Among 10 crystals of space group Cmmm, we look for a formation energy of −0.41 eV/atom, within 0.10 eV/atom, by computing one candidate at a time with SevenNet-l3i5 in SevenNet. For each candidate, the mean nearest-neighbour distance is known from earlier calculations, as the following table shows.

```
candidate,mean nearest-neighbour distance (Å)
LaAl2Ni,2.651
URuB4,1.983
CaZnF4,2.098
ZnHgO2,2.067
CaHgF4,2.288
TiGeO4,1.927
Al2Co,2.486
AgSn3,3.192
CaCdF4,2.258
AlWSe2S2,2.405
```

We select candidates using earlier results for crystals of space group Cmmm, in which a larger mean nearest-neighbour distance mostly accompanies a higher formation energy. For CaHgF4, the first candidate, the calculation gives −2.68 eV/atom. This is too low, so we turn to a crystal with a larger mean nearest-neighbour distance: AgSn3, with a mean nearest-neighbour distance of 3.192 Å, gives 0.09 eV/atom. A smaller mean nearest-neighbour distance should lower the result, so we calculate Al2Co, with 2.486 Å, and find −0.40 eV/atom. This makes it the crystal sought, and the search stops here.